Finding the strain along [010] under uniaxial stress that gives Ge2SiN4 (Cc) a target volume per atom

The aim of this search is to find the strain along [010] under uniaxial stress at which the volume per atom of Ge2SiN4 (Cc) reaches 10.62 Å³, within 0.01 Å³. Each run is a PBEsol calculation in Quantum ESPRESSO. Only the settings -3, -2, -1 and 0 % can be computed.

Starting at 0 %, the calculation returns 10.72 Å³.

Because stretching a crystal usually gives it more volume, and the value so far is too high, the workflow moves to -2 %. This run gives 10.62 Å³. The search is complete after two runs, because this value is within the tolerance.